Ti4AlCoN2 (P-6m2): the strain along [0001] under uniaxial stress for a given uniaxial stress

This search looks for the strain along [0001] under uniaxial stress that gives Ti4AlCoN2 (P-6m2) a uniaxial stress of -3.9 GPa ± 0.9 GPa. The runs are made with r2SCAN in GPAW. Runs are possible only at -3, -1.5, +1.5 and +3 %.

At +1.5 %, the first calculation gives 4.4 GPa.
So far the value is too high. It is known that more stretching needs more tensile stress. This points to -3 % as the next setting. The result is -9.0 GPa.
The linear estimate from the last two runs is about -1.3 %. The next run uses the nearest available setting, -1.5 %, and gives -4.5 GPa.
This lies within the tolerance. The search ends after three runs.

The runs, in the order in which they were made, are as follows.

| strain (%) | uniaxial stress (GPa) |
|---|---|
| 1.5 | 4.4 |
| -3 | -9.0 |
| -1.5 | -4.5 |